Here we go through 14 crystals that contain oxygen, calculating the band gap of one at a time with PBE in VASP, until one reaches 2.08 eV within 0.20 eV.

From earlier calculations, the candidates have the following formation energies.

| candidate | formation energy (eV/atom) |
|---|---|
| Ba2TaBiO6 (P4/mmm) | −2.38 |
| ZrHfO4 (Pmmn) | −3.47 |
| MgZnSiO4 (Imma) | −2.34 |
| LiNiO2 (Imma) | −1.25 |
| SnSiO3 (cubic perovskite) | −1.72 |
| Y2TaBiO7 (Imma) | −2.84 |
| Sc4Zr3O12 (R-3) | −3.43 |
| SrCaFe2O4 (I4/mmm) | −1.96 |
| ZnGa4CdO8 (C2/m) | −1.60 |
| TiRuO3 (R3c) | −2.00 |
| LaGdCu2O4 (C2/m) | −2.34 |
| MgMnTeO (Pm) | −0.96 |
| LuAlIn2O6 (P4/mmm) | −1.70 |
| La2YAl3O9 (P-3m1) | −3.27 |

Earlier results for crystals that contain oxygen show that those with a higher formation energy mostly have a smaller band gap. This guides the choice of candidates. Our first choice is SrCaFe2O4, with a result of 0.00 eV. The result is below the target. Next is Y2TaBiO7, with a lower formation energy of −2.84 eV/atom, which gives 2.18 eV. The search ends here, since this crystal is the one sought.